Among 13 crystals that contain magnesium, we search for one whose band gap is 3.910 eV within 0.200 eV. The candidates are calculated one by one with PBEsol, using Quantum ESPRESSO 7.5. The crystal structures had been relaxed with PBE before these calculations.

We start from the known mean atomic mass of each candidate, listed here.

```
candidate            mean atomic mass (u)
MgHfAl2O6 (Imm2)                       35
Mg3SnPb2Se6 (C2/m)                     90
Ca3Mg3N4 (P2/m)                        25
Mg3CdSe4 (P-43m)                       63
MgCdSn2O6 (R3)                         47
MgF2 (rutile)                          21
MgCu3Se2S2 (P3m1)                      55
CaMgO2 (P4/mmm)                        24
Mg6SiSn2 (Immm)                        46
Li2Mg2Pb2O5 (P-3m1)                    51
Ba2Li2Mg2O5 (P-3m1)                    38
Mg4ZrN4 (P-43m)                        27
BaMg2Al2 (Cm)                          48
```

In crystals that contain magnesium, as earlier results show, the band gap mostly decreases as the mean atomic mass becomes higher. This served as our guide in the search.

1. First we calculate MgF2 and obtain 6.702 eV.
2. Too high, so we move to a higher mean atomic mass. The candidate BaMg2Al2 has 48 u and gives 0.000 eV.
3. A linear estimate from the last two results gives a mean atomic mass of about 32 u. The closest remaining candidate is MgHfAl2O6, at 35 u. It gives 3.921 eV.

This crystal is the one the search was after. Finding it took three runs in total.